### Tuning the density of Ba2Sn3PbO9 (P4/mmm) by adjusting the strain along [100] under uniaxial stress

The aim here is to find the strain along [100] under uniaxial stress at which Ba2Sn3PbO9 (P4/mmm) has a density of 7.466 g/cm³, give or take 0.008 g/cm³, using calculations with MACE-MPA-0 in MACE 0.3.16. The calculations can only be run at a fixed set of settings, however: 0, +1, +2 and +3 %.

The first run, at 0 %, gives 7.529 g/cm³. So far the value is too high. Since stretching a crystal usually lowers its density, the next setting to try is +1 %, which gives 7.491 g/cm³. Drawing a straight line through the two most recent results puts the target near +1.7 %. We run at +2 %, the closest setting on offer, and get 7.452 g/cm³. The target of 7.466 g/cm³ falls in the gap between two neighbouring settings, +1 % and +2 %, and neither result is within the tolerance. The search therefore stops with +2 % as the closest, at 7.452 g/cm³. Drawing a straight line between the two results suggests the target would be met at about +1.6 %.

The full sequence of calculations, as described above, is set out in the table below.

| strain (%) | density (g/cm³) |
|---|---|
| 0 | 7.529 |
| 1 | 7.491 |
| 2 | 7.452 |